**Screening crystals with the half-Heusler structure for a wanted maximum zone-centre phonon frequency without LO shift**

This search goes through 11 crystals with the half-Heusler structure to find one with a maximum zone-centre phonon frequency without LO shift of 226 cm⁻¹, within 10 cm⁻¹. The maximum zone-centre phonon frequency without LO shift is calculated for one candidate at a time, using PET-MAD-S 1.6+D3(BJ) in UPET 0.3.1. The table below lists the mean nearest-neighbour distance for each candidate, as found in earlier calculations.

```
candidate  mean nearest-neighbour distance (Å)
TaRuP                                     2.52
YPtBi                                     2.88
LiHgP                                     2.62
TaRuAs                                    2.56
HfNF                                      2.22
ZrPtSi                                    2.63
HfPtSi                                    2.62
ZrPtGe                                    2.66
HfPtGe                                    2.64
TiNF                                      2.11
TaRuBi                                    2.69
```

For crystals with the half-Heusler structure, earlier results suggest that the mean nearest-neighbour distance and the maximum zone-centre phonon frequency without LO shift tend to move in opposite directions: a larger mean nearest-neighbour distance mostly means a lower maximum zone-centre phonon frequency without LO shift. That guides which candidate to try. First up is YPtBi, with a maximum zone-centre phonon frequency without LO shift of 162 cm⁻¹. That is too low. The next candidate, TaRuBi, has a smaller mean nearest-neighbour distance (2.69 Å) and gives 221 cm⁻¹. This crystal meets the target of 226 cm⁻¹ within the tolerance, and the search ends.